This entry searches 12 crystals that contain magnesium for one whose Grüneisen parameter is 1.53 to within 0.04. Candidates are calculated one after another with PBEsol, using VASP 6.6.1.

Earlier calculations have already provided the shear modulus of every candidate, summarised in the table that follows.

```
candidate      structure  shear modulus (GPa)
Ca3MgGe2           Pn-3m                 19.3
MgTiS3               R-3                 34.5
Mg4AuRh3           Im-3m                 57.7
MgS               P6_3mc                 18.1
MgZnHgTe3           P3m1                 14.9
MgZn2Te3           I-4m2                 18.4
MgZn3Se4           P-43m                 23.9
Mg4SiPb           P4/mmm                 31.2
LiMg             WC type                  9.2
Ba2Mg4Bi3As           Cm                 24.6
MgHgS2               R3m                 16.5
MgS          zinc blende                 18.3
```

The choice is guided by earlier results for crystals that contain magnesium, in which the shear modulus and the Grüneisen parameter mostly rise together. The crystal MgS (zinc blende) comes first, and its Grüneisen parameter turns out to be 0.50. The value is too low, which points to a higher shear modulus. The next choice, MgTiS3 at 34.5 GPa, yields 1.37. That is too low, so a crystal with a higher shear modulus is chosen next: Mg4AuRh3, whose shear modulus is 57.7 GPa. It gives 1.82. After three runs, the closest result remains that of MgTiS3, at 1.37. The search rule and the values obtained so far indicate that the wanted crystal has a shear modulus between 34.5 GPa and 57.7 GPa, and as no untried candidate lies in that range, the search ends without a match.